There are 10 crystals of space group R3 to choose from. We want one with a minimum direct gap of 1.71 eV, give or take 0.20 eV. Each candidate is calculated in turn with PBE in Quantum ESPRESSO.

The formation energy of every candidate is already known from earlier calculations. Here they are.

```
candidate   formation energy (eV/atom)
YAl3O6                         −3.0435
YGa3O6                         −2.1844
Li2HfWSe6                      −0.7247
YIn3O6                         −2.0357
In6AsP5                        −0.2345
CsNaPb2F6                      −2.5159
AlFe2BiO6                      −1.5902
Mg2SiGeO6                      −2.3942
NaLiNb2Se6                     −0.7270
Ti2AlCuO6                      −2.5398
```

For crystals of space group R3, earlier results point one way. When the formation energy is higher, the minimum direct gap is mostly smaller. That helps decide which candidate to try. First up is Li2HfWSe6, with a minimum direct gap of 0.47 eV. That is too low. So the next crystal should have a lower formation energy. We pick AlFe2BiO6, with −1.5902 eV/atom. It gives 0.75 eV. To bring the value up, we need a lower formation energy. YGa3O6 has −2.1844 eV/atom and gives 2.88 eV. A straight line through the last two results puts the target at a formation energy of about −1.8580 eV/atom. Of the crystals left, YIn3O6 comes closest, at −2.0357 eV/atom. It gives 1.98 eV. The search ends here without a match. Going by the results so far and the rule behind the search, the wanted crystal should have a formation energy between −2.0357 eV/atom and −1.5902 eV/atom. None of the untried candidates falls in that range. The closest result came from YIn3O6, at 1.98 eV.